## Crystals of space group P4/mmm: looking for a chosen shear modulus

This search covers 15 crystals of space group P4/mmm. The goal is a shear modulus of 204 GPa within 3 GPa, and we calculate candidates one at a time using PBEsol in the unnamed code.

From earlier calculations, the volume per atom is already known for every candidate:

| candidate | volume per atom (Å³) |
|---|---|
| MgCoNi2C | 10.587 |
| HfTiAsC | 14.989 |
| TiTaCN | 10.169 |
| TiAlCu2 | 13.357 |
| MgZr2Ti | 20.903 |
| Al4Ni5Cu | 11.521 |
| TiAl5Rh | 15.868 |
| Ti4Al5Ag | 15.812 |
| Ta2NbRu3 | 15.588 |
| Al4GaCo5 | 11.284 |
| Ti2CuMo | 14.706 |
| Li5HfAs2N | 14.635 |
| Sc2GaCu | 17.449 |
| TiAlC2 | 9.825 |
| MgTaPt2 | 15.655 |

In earlier results for crystals of space group P4/mmm, the ones whose volume per atom is larger mostly have a shear modulus that is lower, so the volume per atom is a useful guide here. Our first calculation is for Al4Ni5Cu and gives 60 GPa. That is too low, so a crystal with a smaller volume per atom is next: TiTaCN, whose volume per atom is 10.169 Å³. It gives 205 GPa. This is the crystal we were looking for, so the search stops here.